The question was at which biaxial strain in the (001) plane the minimum direct gap of In6AsP5 (C222) reached 0.37 eV, within 0.02 eV. It was answered with PBE+D3(BJ) calculations in CP2K 2026.2. The crystal structures had been relaxed with PBEsol before these calculations. Runs were available for 0, +1, +2 and +3 %, and only for these.

The run at 0 % came first and yielded 0.48 eV. The value from the first run was too high. That run had used an extreme setting, so all remaining settings lay on one side of it, and +2 % came next, giving 0.26 eV. The straight line through the last two points crossed the target at about +1.0 %. At +1 %, the nearest setting, the result was 0.37 eV. With this the target of 0.37 eV was met within the tolerance, and the search stopped.